Which of 14 crystals that contain hafnium has a volume per atom of 16.644 Å³, within 0.300 Å³? This is found by calculations with rSCAN in VASP, one candidate at a time.

Known values of mean atomic mass are given for all candidates in the following table.

```
candidate,structure,mean atomic mass (u)
Sr2HfSnO6,I4/m,56.84
Hf3Nb2O10,I4/mmm,58.75
HfTiPb2O6,P4mm,73.68
Hf2SnO6,Immm,63.52
HfPt,CsCl type,186.79
HfPbO3,cubic perovskite,86.74
HfNiSi,half-Heusler,88.42
HfSi3O8,C2/m,32.56
HfSi2O6,C222,36.74
HfTiN2,P-6m2,63.59
Hf2Ti3N5,I4/mmm,57.06
HfTe2,Pa-3,144.56
HfWSi,I4mm,130.14
HfN,rock salt,96.25
```

Earlier results for crystals that contain hafnium show that those with a higher mean atomic mass mostly have a larger volume per atom. This is used to guide the choice.

The first candidate is HfPbO3. Its volume per atom comes out as 13.934 Å³. The value is too low. The next candidate, HfN, has a higher mean atomic mass (96.25 u). For it, 11.444 Å³ is obtained. Against the rule of thumb, HfN led away from the target. Clearly, the mean atomic mass does not decide everything. Further candidates are tried. Since the value is below the target, the search moves to a higher mean atomic mass. HfTe2, at 144.56 u, yields 29.773 Å³. The value is too high. The next candidate, HfWSi, has a lower mean atomic mass (130.14 u). For it, 16.651 Å³ is obtained. The target of 16.644 Å³ is met by this crystal. The search stops here.